Here we want to know what shear strain between [010] and [100] brings the mean nearest-neighbour distance of FeNi2Pd (Pmm2) to 2.4927 Å, within a tolerance of 0.0004 Å. Each step is a calculation with PBEsol using VASP 6.6.1. In this tutorial, the only settings we can run are 0, +0.75, +1.5 and +2.25 %.

Our first try is at 0 %, and it gives 2.4970 Å.

The first run already used a setting at the end of the range, and its value came out too high. That leaves only the settings on one side of it, so the next run uses +1.5 %. It gives 2.4929 Å. We are now within the tolerance, which ends the search after two runs.